**Finding the strain along [111] under uniaxial stress that gives LaAlO3 (cubic perovskite) a target volume per atom**

This search asks which strain along [111] under uniaxial stress gives LaAlO3 (cubic perovskite) a volume per atom of 11.070 Å³, within 0.010 Å³. The calculations are done with PBE in Quantum ESPRESSO 7.5. Runs can be done at -1.6, -0.8, 0, +0.8 and +1.6 %, but not at any setting in between or beyond.

The first run, at 0 %, gives 11.120 Å³.

The current result is too high. Given that stretching a crystal usually gives it more volume, the setting -0.8 % is the sensible next step, and it yields 11.066 Å³. This result is close enough, so no further runs are needed.